We want the biaxial strain in the (001) plane that brings the in-plane stress of SrTiGeO5 (P2_1/c) to 4.8 GPa, give or take 0.5 GPa. Calculations with PBEsol, run in the unnamed code, are used to find it. Runs can only be done at -2.4, -1.2, +1.2 and +2.4 %. Nothing in between is available.

First run at +1.2 %: 2.5 GPa.
+2.4 % was chosen next because more stretching needs more tensile stress and the last value was too low. It comes out at 4.8 GPa.
This meets the target of 4.8 GPa to within the tolerance, and the search ends.